Using PBE in Quantum ESPRESSO 7.5, I calculate the electron affinity of 15 films with (001) faces one at a time until one gives 3.70 eV within 0.20 eV. All structures come from an earlier relaxation with PBEsol. The band gap of each candidate is known from earlier calculations and is listed below.

| candidate | crystal structure | film | band gap (eV) |
|---|---|---|---|
| HfO2(001) | P2_1/c | 10.3 Å | 3.79 |
| Sr4H7Cl(001) | – | 14 Å, Cl at the surface | 3.27 |
| MgO(001) | rock salt | 12.6 Å | 3.71 |
| ScN(001) | rock salt | 6.7 Å | 0.15 |
| Sn3Se2O4(001) | – | 8 Å, Se at the surface | 0.67 |
| Si(001) | diamond | 8.2 Å, H-capped | 1.49 |
| CdS(001) | rock salt | 5.4 Å | 0.93 |
| NaCl(001) | rock salt | 11.2 Å | 5.10 |
| PdTe2(001) | Pa-3 | 6.6 Å | 0.21 |
| Sn3S2O4(001) | – | 8 Å, S at the surface | 0.86 |
| ZrHfO4(001) | – | 7 Å, O at the surface | 3.71 |
| CaO(001) | rock salt | 14.3 Å | 2.95 |
| NaClO3(001) | P2_1/m | 18.7 Å | 5.07 |
| SnO2(001) | – | 8 Å, O at the surface | 0.76 |
| InI(001) | – | 12 Å, In at the surface | 1.49 |

For films with (001) faces, a larger band gap has mostly gone with a smaller electron affinity in earlier results, and this guided my choice.

I start with Sn3Se2O4(001), whose electron affinity comes out at 5.23 eV.

Too high, so next comes CaO(001) with a larger band gap of 2.95 eV, giving 1.11 eV.

To bring the value up, I pick SnO2(001), with a smaller band gap (0.76 eV), and get 6.47 eV.

The result is too high. I move to a larger band gap and try Si(001) (1.49 eV), which gives 3.67 eV.

With this result, the search is complete. This is the crystal I was after.